### Search among sheets that contain bromine for a target electron affinity

The aim is to find, among 12 sheets that contain bromine, one with an electron affinity of 5.24 eV, within 0.09 eV. Candidates are calculated one after the other with LDA in VASP 6.6.1.

The table lists the band gap of every candidate, taken from earlier calculations.

```
candidate,form,band gap (eV)
Cd2I2BrCl,single layer,2.33
LuSBr,single layer,2.70
HgBr2,single layer,2.08
SbSBr,single layer,0.53
BiSBr,single layer,1.55
MgBr2,single layer,4.80
Cd2Br3Cl,single layer,3.31
ZnCd3Br8,single layer,3.32
Mg4I5Br3,single layer,3.58
CdBr2,"turned 180°, Br over Br",3.03
CrSBr,single layer,0.34
PbBr2,single layer,2.58
```

The search is guided by earlier results for sheets that contain bromine, in which a larger band gap mostly came with a smaller electron affinity.

The first candidate is Mg4I5Br3. Its electron affinity comes out as 2.94 eV. The value is too low. The candidate SbSBr has a smaller band gap, 0.53 eV, and its result is 5.51 eV. Above target, so the next candidate is BiSBr, with a larger band gap of 1.55 eV. It gives 5.22 eV. The search ends with this crystal.